# Candidates among crystals that contain tantalum for a chosen elastic constant C11

The search covers 10 crystals that contain tantalum, and ends when a candidate with an elastic constant C11 of 276.47 GPa, within 10.00 GPa, is found. Each PET-MAD-S 1.6 calculation is done in UPET 0.3.1.

Previously calculated values of the formation energy are as follows for each candidate.

\begin{tabular}{lrr}
\hline
candidate & structure & formation energy (eV/atom) \\
\hline
Ta3NbC4 & P4/mmm & -0.7238 \\
TiTa2NbN4 & R3m & -1.2990 \\
TaNb2V3N6 & P-6 & -1.2265 \\
ScTaC2 & P6\_3/mmc & -0.7060 \\
Hf3TaC4 & Pm-3m & -1.0406 \\
HfTaSiC & R3m & -0.6796 \\
HfTaAl2 & P3m1 & -0.0526 \\
TaAlRu2 & Heusler & -0.8270 \\
HfTaC2 & P4/mmm & -0.9327 \\
TaNb6C7 & R-3m & -0.6954 \\
\hline
\end{tabular}

Among crystals that contain tantalum, a higher formation energy has mostly gone with a lower elastic constant C11 in earlier results. The search uses this to pick the next candidate.

The first calculation, for ScTaC2, gives an elastic constant C11 of 364.01 GPa. Too high, so HfTaSiC is chosen next for its higher formation energy of -0.6796 eV/atom. Its result is 274.11 GPa. The search is complete after two runs, as this is the crystal sought.